Finding the pressure at which Hf2Ti2C3N (R3m) reaches a chosen volume per atom

Calculations with PBE in VASP are used to find out which pressure brings the volume per atom of Hf2Ti2C3N (R3m) to 11.10 Å³, to within 0.02 Å³. It should be kept in mind that runs are possible only at 0, 3, 6 and 12 GPa.

The search starts at 0 GPa, where the result is 11.24 Å³.

At this stage the value is too high. Since pressure lowers the volume per atom, the search moved to 3 GPa, and the calculation there gave 11.11 Å³. This is within the tolerance of the target, so the search ends here.